# Searching crystals that contain germanium for a given shear modulus

Among 9 crystals that contain germanium, one is sought whose shear modulus is 107 GPa, within 4 GPa. Each candidate is calculated in turn, using PBE in GPAW 26.7.0. Earlier calculations give the mean nearest-neighbour distance for every candidate. They are listed below.

```
candidate  structure  mean nearest-neighbour distance (Å)
GeSiC2         P-4m2                               1.9300
SiGe            Pmna                               2.4042
Ge4TeS3        Pm-3m                               2.8041
Si2GeSnO8       P2/m                               1.8443
GePb3Se4       Pm-3m                               3.0484
CeCuAgGe2      I-4m2                               2.6639
RuGe           P2_13                               2.4695
MoGePbO6        P312                               1.9989
SiGeSn2O8       Immm                               1.8851
```

Earlier results for crystals that contain germanium show that those with a larger mean nearest-neighbour distance mostly have a lower shear modulus. This guides the choice. The first calculation is for GePb3Se4. Its shear modulus is 29 GPa. The value is too low. So the search moves to a smaller mean nearest-neighbour distance. The next candidate is SiGe (2.4042 Å), which gives 55 GPa. The result is too low. The next candidate is SiGeSn2O8, with a smaller mean nearest-neighbour distance of 1.8851 Å. It gives 110 GPa. This crystal fits. Three runs were made in all.